We look for a band gap of 3.705 eV, within 0.200 eV, among 12 crystals that contain chromium. Each candidate gets its own HSEsol calculation in the unnamed code. All structures come from an earlier relaxation with PBEsol.

Already known for all candidates is the mean atomic mass, listed here:

| candidate | structure | mean atomic mass (u) |
|---|---|---|
| Cr2CdO4 | spinel | 40 |
| Li3CrS4 | P-43m | 25 |
| NaCrF4 | Cmmm | 25 |
| Cr4InAuTe8 | F-43m | 110 |
| TaCrO4 | Pmn2_1 | 49 |
| Cr2CdSe4 | spinel | 76 |
| LiCrF4 | P2/m | 22 |
| Cr2CdS4 | spinel | 49 |
| Cr2CuO4 | spinel | 33 |
| CrMo3N4 | P-3m1 | 49 |
| CrNiSe2 | P-3m1 | 67 |
| Li2CrO4 | Cmcm | 19 |

We rely on a trend seen in crystals that contain chromium. There, the band gap is mostly smaller when the mean atomic mass is higher. The trend applies only to crystals that contain chromium.

The search begins with CrNiSe2. The result is 0.000 eV. The result is below the target, so we pick a crystal with a lower mean atomic mass. This is Li2CrO4, with 19 u. It yields 3.829 eV. Its result meets the target of 3.705 eV. This crystal is the answer.